Crystals that contain nitrogen selected by their band gap

We ask which of 14 crystals that contain nitrogen has a band gap of 1.98 eV, within 0.09 eV. The band gap is calculated with PBEsol in PySCF, one candidate at a time. Before these calculations, the crystal structures had been relaxed with PBE.

The table below lists the mean atomic mass of each candidate, which is already known.

```
candidate      structure  mean atomic mass (u)
HfWN2              P-6m2                  97.6
In4PN3             P-43m                  66.5
ScAlN2             P-4m2                  25.0
CuGe2N3           Cmc2_1                  41.8
Sc2Al3In3N8         Cmm2                  39.2
ZnSiN2              P3m1                  30.4
HfN              WC type                  96.2
Zr3Si3N8             P-6                  33.6
Sc4AlInN6           Cmmm                  33.8
AlB3N4             P-43m                  14.4
V3Bi3N8               Pm                  63.7
NbN              WC type                  53.5
InN          zinc blende                  64.4
Hf3Si3N8             P-6                  52.3
```

Within crystals that contain nitrogen, earlier results link a higher mean atomic mass to a smaller band gap in most cases, which offers a guide for the search. The first candidate is Sc4AlInN6, and its band gap comes out as 0.37 eV. Since the value is too low, we move to a crystal with a lower mean atomic mass, namely AlB3N4 at 14.4 u. Its result is 3.44 eV. Drawing a straight line through the two most recent results, the target corresponds to a mean atomic mass of roughly 23.6 u. Of the candidates left, ScAlN2 (25.0 u) is nearest, and its result is 2.02 eV. That crystal meets the target within the tolerance, so the search concludes here, having taken three runs.